### Searching among films that contain aluminium for a target ionisation energy

The target is an ionisation energy of 5.60 eV, within 0.10 eV, among 13 films that contain aluminium. Calculations with optB88-vdW in CP2K were done for one candidate at a time. All structures had first been relaxed with PBEsol, and these relaxed structures were then used for the calculations.

Values of the band gap from earlier calculations are available for all the candidates and are listed in the table.

| candidate | crystal structure | film | band gap (eV) |
|---|---|---|---|
| Al2Si2O7(001) | C2/c | 13.2 Å | 4.877 |
| AlInO3(10-10) | P6_3/mmc | 11.3 Å | 1.327 |
| TaAlO4(001) | – | 10 Å, O at the surface | 3.080 |
| Al3Ga2B5N10(11-20) | – | 7 Å, Ga at the surface | 2.007 |
| Al2SbAs(11-20) | R3m | 8.4 Å | 0.985 |
| Al2GaP3(11-20) | P3m1 | 7.7 Å | 1.429 |
| Sc2Al3B5N10(11-20) | – | 7 Å, Sc at the surface | 1.914 |
| AlGa4As3P2(11-20) | R3m | 3.9 Å | 1.718 |
| AlTlAsP(11-20) | P3m1 | 6.2 Å | 0.818 |
| AlInSbAs(11-20) | R3m | 8.6 Å | 0.932 |
| Al2O3(010) | Pbcn | 4.8 Å | 2.416 |
| ScAlN2(11-20) | R-3m | 9.1 Å | 0.967 |
| TaAlSeO3(001) | – | 10 Å, Se at the surface | 1.233 |

The choice of candidates was guided by earlier results for films that contain aluminium, in which a larger band gap is mostly accompanied by a higher ionisation energy.

The calculation for Al2Si2O7(001), the first candidate, gives 7.12 eV. Since the result is too high, I moved to TaAlO4(001), whose band gap is smaller at 3.080 eV, and this gives 7.07 eV. The value is above the target, so the next candidate has a smaller band gap. This is Al2GaP3(11-20) (1.429 eV), which gives 5.81 eV. Based on a straight line through the last two results, the band gap needed is about 1.154 eV. The closest remaining candidate is TaAlSeO3(001) (1.233 eV), giving 6.22 eV. Contrary to the rule of thumb, TaAlSeO3(001) is further from the target, so other factors besides the band gap must play a part. The search continues. Since the result is too high, I moved to AlTlAsP(11-20), whose band gap is smaller at 0.818 eV, and this gives 5.56 eV. Since this is within the tolerance, the search ended here with the crystal that was being looked for, having needed five runs.